Selection of a crystal with a given mean nearest-neighbour distance from crystals that contain iron

Among 16 crystals that contain iron, a crystal with a mean nearest-neighbour distance of 1.65 Å (tolerance 0.03 Å) is sought. Candidates are calculated one after the other with LDA using CP2K 2026.2. The candidates are listed below together with their known mean atomic mass.

```
candidate          mean atomic mass (u)
FeCo (CsCl type)                  57.39
BiFeO3 (P4mm)                     62.56
ScFeSb2O6 (R3m)                   44.03
Fe2Te3Se (Pm)                     95.58
FeSe (Cmme)                       67.41
FeSb (NiAs type)                  88.80
Fe3Pb2 (R-3m)                    116.39
FeNi2Se4 (spinel)                 69.87
Ti2FeS4 (C2/m)                    39.97
FeTe (rock salt)                  91.72
CaFe2AsP (I4mm)                   51.53
FeSiGeO6 (P2)                     28.06
FeCo (WC type)                    57.39
MnFe3 (C2/m)                      55.62
NaLa2FeO6 (R-3)                   45.26
FeNiB2 (Pmc2_1)                   34.04
```

In earlier results for crystals that contain iron, the mean atomic mass and the mean nearest-neighbour distance mostly rise together: a higher mean atomic mass is accompanied by a larger mean nearest-neighbour distance. The choice of candidates follows this trend. A first calculation is made for FeNi2Se4, giving 2.25 Å. Since the result is too high, a lower mean atomic mass is required. The candidate FeSiGeO6 (28.06 u) gives 1.66 Å. This is the crystal that was sought, and the search ends after two runs.